For AlRu3W3Si2 (P-62m), the pressure is varied until the volume per atom comes to 14.43 Å³ within 0.02 Å³. Runs use VASP with PBE. Only the settings 0, 2, 4 and 8 GPa are available for runs.

The search starts at 4 GPa with a result of 14.31 Å³.

The current value is too low. Since pressure lowers the volume per atom, the next run uses 2 GPa, which gives 14.43 Å³.

The result lies within the tolerance of the target, and the search stops after two runs.